**Target mean nearest-neighbour distance for Ti6TaWC8 (P2/m): search over strain along [010] under uniaxial stress**

This search targets a mean nearest-neighbour distance of 2.162 Å, within 0.001 Å, for Ti6TaWC8 (P2/m), varying the strain along [010] under uniaxial stress. All runs use MACE-MPA-0 in MACE. Calculations are available only at the following settings: -2.25, -1.5, -0.75 and 0 %.

A first calculation at 0 % gives 2.164 Å. It is known that stretching a crystal usually moves its atoms apart. As the value was too high, the search moved to -1.5 %, and the result was 2.158 Å. A linear estimate based on the last two runs points to about -0.50 %, and the nearest available setting, -0.75 %, yields 2.161 Å. The result agrees with the target of 2.162 Å within the tolerance, so no further runs were made.

The runs described above are given in the table below in chronological order.

| strain (%) | mean nearest-neighbour distance (Å) |
|---|---|
| 0 | 2.164 |
| -1.5 | 2.158 |
| -0.75 | 2.161 |